## Finding the pressure at which TiS2 (rutile) reaches the wanted density

The task was to find, by calculation with r2SCAN in VASP, the pressure at which TiS2 (rutile) has a density of 3.29 g/cm³ within 0.01 g/cm³. I should say that runs are possible at 0, 2, 4 and 6 GPa and at nothing in between.

The first setting tried was 0 GPa, and it gave 3.16 g/cm³. Up to now the value is too low. It is known that pressure raises the density. Following that, the search moves on to 4 GPa, where the result is 3.29 g/cm³. This result is close enough to 3.29 g/cm³, so no further runs are needed. The search took two runs in total.